This section describes a search for the share of Ge replaced by Al that brings the distance to the site's neighbours of GeAs (sheet) to 2.498 Å, within 0.002 Å. All runs use r2SCAN in VASP. The set of admissible settings is restricted to 0, 5.56, 8.33 and 16.67 %.

Starting at 0 %, the value obtained is 2.461 Å. With the first run placed at the limit of the range and its value below the target, the choice of direction is fixed. The workflow proceeds to 8.33 %, for which the result is 2.505 Å. With the target bracketed by 0 % and 8.33 %, the setting 5.56 % between them is chosen next. The result is 2.493 Å. Since 5.56 % and 8.33 % are neighbours and their results fall on either side of 2.498 Å without meeting the tolerance, no further setting remains to be tried. Of the two, 5.56 % comes closest, with 2.493 Å. Interpolating linearly gives an estimate of about 6.7 %.